**The biaxial strain in the (11-20) plane at which GaP (wurtzite) reaches a chosen density**

The task is to find the biaxial strain in the (11-20) plane at which the density of GaP (wurtzite) reaches 3.983 g/cm³, within 0.010 g/cm³. We answer it with PBEsol calculations in VASP 6.6.1. Calculations are available only at 0, +1.5, +3 and +4.5 %, so the answer has to be chosen from among these settings.

We begin at 0 % and obtain 4.167 g/cm³. We know that stretching a crystal usually lowers its density. With the value so far too high, this tells us to continue with +1.5 %, and that run yields 4.076 g/cm³. A straight line through the last two runs reaches the target at about +3.0 %. The nearest available setting is +3 %, which gives 3.983 g/cm³. That is close enough to the target, and the search is complete after three runs.